**Which of the crystals of space group P2_1/c has the band gap we want?**

The search here runs through 9 crystals of space group P2_1/c, looking for a band gap of 4.3 eV within 0.1 eV. Each candidate is calculated in turn with r2SCAN, using the unnamed code.

As a starting point, here is the mean nearest-neighbour distance of each candidate from earlier calculations.

```
candidate  mean nearest-neighbour distance (Å)
RhP2                                     2.252
FeAsS                                    2.241
Rh2SiGe                                  2.413
IrSnSe                                   2.524
Na2PdF4                                  2.059
HfSnO4                                   2.064
RbSeCF3                                  1.726
CoAs2                                    2.327
ZnSiN2                                   1.798
```

Among crystals of space group P2_1/c, a larger mean nearest-neighbour distance has mostly gone together with a smaller band gap in earlier results, and that pattern guides the search.

1. To begin, RhP2 is calculated. Its band gap is 0.5 eV.
2. Since the value is below the target, RbSeCF3 follows, its mean nearest-neighbour distance of 1.726 Å being smaller. It returns 4.3 eV.

This is the crystal the search was looking for, found after two runs.